# Finding the pressure that gives W4N3 (I4/mmm) a chosen lattice parameter a

Calculations with PET-OMAD-S in UPET are used to find the pressure at which W4N3 (I4/mmm) has a lattice parameter a of 4.2302 Å. A deviation of up to 0.0010 Å is accepted. A run can be set up at 0, 2, 4 and 8 GPa, but not at any other setting.

Starting at 0 GPa, the calculation gives 4.2374 Å.
The current result is too high, and pressure usually shortens the lattice parameters. The search therefore continues with 2 GPa, which gives 4.2305 Å.
This is within the tolerance. The search is complete.